To pin down the pressure at which AlGaSe5 (I-4) had a lattice parameter c of 6.413 Å, within 0.002 Å, a series of MS0 runs was made in VASP. Only a fixed set of settings was available for the simulations: 0, 0.5, 1, 1.5 and 2 GPa.

The initial run was made at 0 GPa and gave 6.434 Å.

The value so far was too high. Since pressure usually shortens the lattice parameters, the next run used 1 GPa, which gave 6.414 Å. This matched 6.413 Å closely enough, and the search was complete.